At which share of Ba replaced by Sr does the lattice parameter a of BaPtSb (P-6m2) come to 4.5108 Å, within 0.0010 Å? I answered this with calculations using PBEsol in the unnamed code. Only 0, 33.3, 66.7 and 100 % can be used as settings.

The first run, at 0 %, gives 4.5344 Å. First run: an extreme setting, and the value is too high. There is nothing further out in that direction, so the search moves the other way. 66.7 % gives 4.5198 Å. The change was in the right direction but too small. Going further, to 100 %, gives 4.5111 Å. This falls within the tolerance, which ends the search after three runs.